This section follows a search through 14 crystals that contain antimony for a volume per atom of 31.5 Å³, with a tolerance of 0.5 Å³, where each candidate was calculated in turn with PET-MAD-S 1.6 in UPET. Each candidate's mean atomic mass, available before the search, appears in the table below.

```
candidate      structure  mean atomic mass (u)
InAuSb2             P3m1                 138.8
AlIn3SbAs2P         Amm2                  84.3
LaZnSbO           P4/nmm                  85.5
Na4Ag2SbAs          Amm2                  63.0
In4Sb2AsP           P3m1                 101.1
Na2SbPN4             I-4                  31.8
In2SbP              P3m1                  95.6
K5Ba2Sb3          I4/mmm                  83.5
Al3Ga2Sb4As          R3m                  78.2
Al3SbP2             Imm2                  44.1
SbTe3                R3m                 126.1
Ga3SbAs2            P2/m                  80.1
In2AuSn2Sb           R3m                 131.0
Al3In3Sb2AsP3         P1                  69.7
```

Among crystals that contain antimony, a higher mean atomic mass has mostly gone along with a larger volume per atom in earlier results, which served as a guide in this search. For Ga3SbAs2, the first candidate, the calculated volume per atom is 20.5 Å³. Being too low, the result leads to SbTe3, a candidate with a higher mean atomic mass of 126.1 u. Its calculation gives 31.5 Å³. This is the crystal that was sought, and the search ends here.